In this section I try to find which of 12 films that contain silicon has an ionisation energy of 5.860 eV to within 0.100 eV, calculating the ionisation energy of one candidate after another with HSE06 in the unnamed code.

From earlier calculations, the band gap is available for every candidate, as shown in the following table.

```
candidate       crystal structure    film  band gap (eV)
Cd2SiSnP4(100)                I-4   8.6 Å          1.448
Ag2SiSe3(100)              Cmc2_1   6.0 Å          2.439
SiO2(001)                  rutile   9.4 Å          4.516
Cu2SiS3(100)               Cmc2_1  16.2 Å          2.700
Ag2SiTe3(010)              Cmc2_1   7.6 Å          1.851
Sr3SiO(100)                  Pnma  14.1 Å          0.422
MgSiO3(110)                  Cmcm   5.2 Å          5.373
ZnSiO3(11-20)                 R-3   4.8 Å          4.561
CdSiN2(010)                Pna2_1  13.3 Å          2.637
SrCu2SiS4(100)              I-42m   9.2 Å          2.520
CdSiP2(110)                 I-42d  10.0 Å          1.727
AlSiP3(001)                  Pnma  12.1 Å          1.050
```

Since earlier results for films that contain silicon show that a larger band gap generally comes with a higher ionisation energy, this was used as a guide in the search. I started with Ag2SiTe3(010), and its ionisation energy comes out as 5.671 eV. The value is below the target, so the search moves to a candidate with a larger band gap. This is SrCu2SiS4(100), whose band gap is 2.520 eV, and it gives 5.711 eV. The last two results give a straight line that reaches the target at a band gap of roughly 5.012 eV, and MgSiO3(110), whose band gap of 5.373 eV is nearest among those left, gives 7.838 eV. Drawing a straight line through the last two results, the target would be reached at a band gap of about 2.720 eV, so the nearest remaining candidate, Cu2SiS3(100) (2.700 eV), was calculated next and gives 5.868 eV. This value is sufficiently close to the target, so this crystal is the one the search was aiming for.